### Screening sheets that contain molybdenum by in-plane Young's modulus

Question: which of 9 sheets that contain molybdenum has an in-plane Young's modulus of 64 N/m, within 3 N/m? The in-plane Young's modulus is calculated with PBE in CP2K 2026.2, one candidate at a time. Earlier calculations give the mean nearest-neighbour distance of each candidate:

```
candidate	mean nearest-neighbour distance (Å)
Mo2SeS3	2.4395
NbMoTe4	2.7788
WMoTe3S	2.5791
MoO2	2.0459
MoTe2	2.7563
TaMoTe4	2.7734
Mo2Se3S	2.4892
WMoTe4	2.7528
WMoS4	2.4116
```

In earlier results for sheets that contain molybdenum, mean nearest-neighbour distances and in-plane Young's moduli mostly move in opposite directions. A larger mean nearest-neighbour distance thus suggests a lower in-plane Young's modulus.

WMoTe4 is calculated first and gives 81 N/m. The value exceeds the target, so the choice moves to a larger mean nearest-neighbour distance. NbMoTe4 (2.7788 Å) gives 62 N/m. This is the crystal sought, and the search stops here after two runs.